# Determination of the pressure at which Mg3ZnO4 (P4/mmm) attains a specified band gap

This entry documents a search for the pressure at which Mg3ZnO4 (P4/mmm) attains a band gap of 2.715 eV (tolerance 0.010 eV), using PBEsol in GPAW 26.7.0. Calculations are available only at the following settings: 0, 2.5, 5 and 10 GPa.

The search begins at 0 GPa, where the result is 2.567 eV. A value that is too low at the outermost setting leaves only one direction open. This was the outcome of the first run, and the search continued with 2.5 GPa, which gave 2.645 eV. A straight line through the last two runs reaches the target at about 4.7 GPa. The nearest available setting is 5 GPa, which gives 2.720 eV. The result is close enough to 2.715 eV, so no further runs are needed. The search took three runs.